Among 14 crystals of space group P4/mmm, the crystal with a formation energy of −0.5663 eV/atom, within 0.1000 eV/atom, was searched for by calculating candidates individually with SevenNet-l3i5 in SevenNet 0.13.0.

Earlier calculations provide the mean nearest-neighbour distance of each candidate. These are collected in the following table.

| candidate | mean nearest-neighbour distance (Å) |
|---|---|
| Mg2ScNbO6 | 2.09 |
| SrZnF4 | 2.32 |
| DyBi2BrO4 | 2.43 |
| Ta2CoRu | 2.66 |
| Ba2RuSnO6 | 2.23 |
| Ce3ZrO8 | 2.32 |
| VCu2Ge | 2.56 |
| RbLaSn2S6 | 2.73 |
| KLaNb2Se6 | 2.75 |
| Sr2RuBiO6 | 2.20 |
| CuIr | 2.67 |
| Zr2CuPt | 2.85 |
| SrCaRu2O6 | 2.13 |
| AlCuPd2 | 2.66 |

In previous work on crystals of space group P4/mmm, crystals with a larger mean nearest-neighbour distance were found for the most part to have a higher formation energy. This observation informed the order in which candidates were examined. The search started with Ce3ZrO8, yielding −3.3920 eV/atom. Since the value was too low, KLaNb2Se6 was calculated next, its mean nearest-neighbour distance of 2.75 Å being larger. The result was −0.9748 eV/atom. Joining the last two results by a straight line gives a mean nearest-neighbour distance of approximately 2.82 Å for the target. The candidate nearest to this, Zr2CuPt (2.85 Å), returned −0.5432 eV/atom. As the value lies within the tolerance, this is the crystal sought, found after three runs.